## Screening films that contain aluminium by ionisation energy

Using LDA in Quantum ESPRESSO 7.5, we calculate the ionisation energy of 12 films that contain aluminium one after another until one reaches 4.7 eV within 0.1 eV. The structures come from a prior relaxation with PBEsol.

Earlier calculations report the band gap of all candidates, and the table below summarises these values.

```
candidate            crystal structure                    film  band gap (eV)
AlGaSi2O7(001)                       –  9 Å, Ga at the surface            4.0
Al4GaP5(11-20)                     R3m                   7.7 Å            1.2
AlAgSe2(110)                     I-42d                  10.4 Å            1.6
AlGa2As3(11-20)                      –  8 Å, As at the surface            1.0
AlGa2N3(010)                      Immm                   8.3 Å            0.8
Al5SbAs4(11-20)                    R3m                   8.2 Å            0.9
Al5As3P2(100)                    I-4m2                   4.0 Å            1.9
Al2O3(11-20)                      R-3c                   7.2 Å            3.2
Al2Ga4Sb3As3(11-20)                  –  8 Å, Sb at the surface            0.4
ScAlN2(110)                     P4/mmm                  12.9 Å            1.1
ScAlSi2O7(001)                       –  9 Å, Sc at the surface            2.5
AlBAsN(11-20)                      R3m                   9.8 Å            0.7
```

Among films that contain aluminium, a larger band gap mostly goes with a higher ionisation energy in earlier results. We use this trend to choose the next candidate.

The first candidate, AlGaSi2O7(001), gives 7.1 eV.

Being above the target, this points to a crystal with a smaller band gap, and AlAgSe2(110), at 1.6 eV, yields 6.0 eV.

This is too high, so we turn to a crystal with a smaller band gap: AlBAsN(11-20), with 0.7 eV, gives 4.9 eV.

The last two results place the target at a band gap of about 0.5 eV on a straight line. Nearest among the remaining crystals is Al2Ga4Sb3As3(11-20) (0.4 eV), which gave 4.7 eV.

With this result, the search finds the crystal that matches the target of 4.7 eV.